Calculations with Tersoff in LAMMPS 22 Jul 2025 are used to find at which biaxial strain in the (0001) plane the minimum optical phonon frequency of GaAs (wurtzite) equals 91.55 cm⁻¹, within 0.70 cm⁻¹. Calculations are available only at -3, -1.5, 0 and +1.5 %.

A first run at -3 % yields 85.66 cm⁻¹. At the first setting, which lies at the edge of the range, the value was too low. The search continues on the only side left, with 0 %, and the result is 95.74 cm⁻¹. A linear estimate from the two latest runs gives about -1.2 %. Running at -1.5 %, the closest available setting, yields 91.13 cm⁻¹. The target is reached within the tolerance, and the search finishes here.